Crystals of space group I-4 and their volumes per atom: finding the one we needed

Here the task was to find, among 11 crystals of space group I-4, a crystal with a volume per atom of 25.1 Å³ (tolerance 0.5 Å³). We worked through them one by one with HSE06 calculations in the unnamed plane-wave code. This was the mean atomic mass we already knew for each candidate:

| candidate | mean atomic mass (u) |
|---|---|
| GaCu2BSe4 | 65.44 |
| GeSnS4 | 53.26 |
| AlGaTe5 | 104.96 |
| CuAgHgSiTe4 | 113.81 |
| CdAgAuSiS4 | 71.70 |
| AlGaS5 | 36.71 |
| GaInAu2S4 | 88.34 |
| NaGa2AgTe4 | 97.59 |
| InAg2BS4 | 58.70 |
| LiAgB2O4 | 25.05 |
| AlGaCu2Te4 | 91.77 |

We relied on a trend from earlier results for crystals of space group I-4: a higher mean atomic mass mostly came with a larger volume per atom.

First up was GaInAu2S4. Its volume per atom was 22.7 Å³.

That was too low, so the next crystal had a higher mean atomic mass. It was NaGa2AgTe4, with 97.59 u, and it gave 32.6 Å³.

Going by a straight line through the two latest results, we wanted a mean atomic mass near 90.58 u. That pointed to AlGaCu2Te4, with 91.77 u, which gave 27.7 Å³.

We stopped the search without a match. Going by the rule that guided it and what we had already computed, the mean atomic mass had to land between 88.34 u and 91.77 u to reach 25.1 Å³. No candidate we hadn't tried yet sat in that window. Of everything we ran, GaInAu2S4 came closest, with 22.7 Å³.